**Finding the strain along [001] under uniaxial stress that gives CaSe2 (I4/mmm) a chosen density**

Using PBE+D3(BJ) in the unnamed code, we will search for the strain along [001] under uniaxial stress at which the density of CaSe2 (I4/mmm) comes to 4.23 g/cm³, allowing a deviation of 0.01 g/cm³. Keep in mind that runs can only be done at the following settings: 0, +1, +2 and +3 %.

Starting at 0 %, the result is 4.35 g/cm³.

So far the value is too high. Since stretching a crystal usually lowers its density, the next setting should lie on the side this points to, so we try +2 %. It gives 4.27 g/cm³.

Next, we draw a straight line through the last two points. It meets the target near +3.0 %, so we run at +3 %, the closest setting, and get 4.23 g/cm³.

Since this lies within the tolerance, no further runs are needed.